At which shear strain between [1-100] and [11-20] does the mean nearest-neighbour distance of CrN (WC type) reach 2.0133 Å, within 0.0008 Å? Calculations with PBE in Quantum ESPRESSO answer this. At settings other than 0, +1.12, +2.25 and +3.38 %, no runs can be done.

Starting at 0 % yields 2.0185 Å. Starting from an extreme setting gave a value that was too high. That leaves settings on one side only, and +1.12 % comes next, with a result of 2.0134 Å. The target of 2.0133 Å is met within the tolerance, and the search is complete after two runs.